At what pressure does the density of V3Si (Pm-3n) come to 7.28 g/cm³, within 0.07 g/cm³? This is settled by calculations with the unnamed plane-wave code using PBEsol. Calculations are available only at -1, 0, 4.2 and 60 GPa, so the answer has to be drawn from these settings.

Starting at -1 GPa, one obtains 5.95 g/cm³. The result so far was too low, and since pressure raises the density, the next run used 0 GPa, which gave 5.98 g/cm³. On a linear estimate the target lies at about 43.3 GPa, and at 60 GPa, the nearest setting available, one obtains 7.27 g/cm³. Since this meets the target of 7.28 g/cm³ within the tolerance, the search ended here, having required three runs in all.